# Finding the share of Mg replaced by Cd that gives MgZnO2 (R-3m) its desired lattice parameter a

The aim here is to find the share of Mg replaced by Cd at which MgZnO2 (R-3m) attains a lattice parameter a of 3.105 Å, to within 0.008 Å. The answer comes from calculations with PBEsol, run in VASP. Within this study, a crystal can be computed at 0, 25, 50, 75 and 100 % only.

Starting at 0 % gives a value of 3.007 Å. With the extreme setting of the first run giving too low a result, every remaining candidate lay on a single side of it. Of these, 50 % was tried next, and the calculation returned 3.105 Å. The value is acceptably close to 3.105 Å, and no further runs are required.